## Finding the pressure that gives ScAlO3 (R3c) a chosen mean nearest-neighbour distance

We want the pressure that brings the mean nearest-neighbour distance of ScAlO3 (R3c) to 1.888 Å, to within 0.001 Å. Calculations with LDA in CP2K 2026.2 are used to find it. Runs are limited to 0, 2, 4 and 6 GPa, and no other setting can be chosen.

Our first setting is 0 GPa. The result is 1.893 Å. The current value is too high. Since pressure usually brings the atoms closer together, the next setting has to lie on the side that corrects this, which is 2 GPa. It gives 1.888 Å. Since this is close enough to 1.888 Å, within the tolerance, no further runs are needed. The search took two runs in total.